The search covered 13 crystals that contain sulfur, and the aim was a minimum direct gap of 0.849 eV, within 0.100 eV. The minimum direct gap was obtained for each candidate in turn with r2SCAN in Quantum ESPRESSO 7.5. All structures used here had first been relaxed with PBEsol. The table below lists the mean atomic mass of the candidates, which was known before the search began.

| candidate | structure | mean atomic mass (u) |
|---|---|---|
| Ta2S5 | Pbam | 74.6 |
| ZnBeS2 | P3m1 | 34.6 |
| NaLiS2 | P3m1 | 23.5 |
| KLiZnS2 | I-4m2 | 35.1 |
| La4S3O3 | P2/m | 70.0 |
| RbLiS2 | P3m1 | 39.1 |
| ZnCdHgS3 | P3m1 | 79.1 |
| MgS | P6_3mc | 28.2 |
| B2CS | R3m | 16.4 |
| LiZnAgS2 | I-4m2 | 48.9 |
| KLiS2 | P3m1 | 27.5 |
| ZnS | wurtzite | 48.7 |
| MgHg3S4 | Pm | 94.3 |

The selection was guided by earlier results for crystals that contain sulfur, in which the minimum direct gap was mostly smaller where the mean atomic mass was higher.

A first calculation, for ZnS, gave a minimum direct gap of 2.807 eV. The result exceeded the target, and a candidate with a higher mean atomic mass was chosen, ZnCdHgS3 at 79.1 u. This gave 0.808 eV. This crystal matched the target, and the search was complete after two runs.